The task is to find the pressure at which AlCdS2Cl (P2/m) has a density of 3.66 g/cm³. A deviation of 0.01 g/cm³ is allowed. Each run is a calculation with r2SCAN+D3(BJ), done in GPAW 26.7.0. Calculations are available only at 0, 1.5, 3 and 4.5 GPa.

The first setting is 0 GPa. The value there is 3.55 g/cm³.
The value so far is too low. We know that pressure raises the density. So the next setting is 1.5 GPa, on the side this points to. It gives 3.66 g/cm³.
That is within the tolerance, and no further run is needed.